**Finding the share of Co replaced by Rh that gives Co2Ru (CdI2 type) the wanted density of states near the Fermi level**

At which share of Co replaced by Rh does the density of states near the Fermi level of Co2Ru (CdI2 type) reach 1.28 states/eV per atom, within 0.02 states/eV per atom? I answer this question with PBEsol calculations in FLEUR. The settings at which I am able to carry out runs are 0, 25, 50, 75 and 100 %.

My first run is at 25 %. The result is 1.36 states/eV per atom. The value is too high. With only one run I cannot tell in which direction to move, so I try 0 % next and obtain 1.42 states/eV per atom. A linear estimate based on the last two runs gives about 58 %. Since 50 % is the nearest setting available, I run it and find 1.28 states/eV per atom. That meets the tolerance, and the search is complete.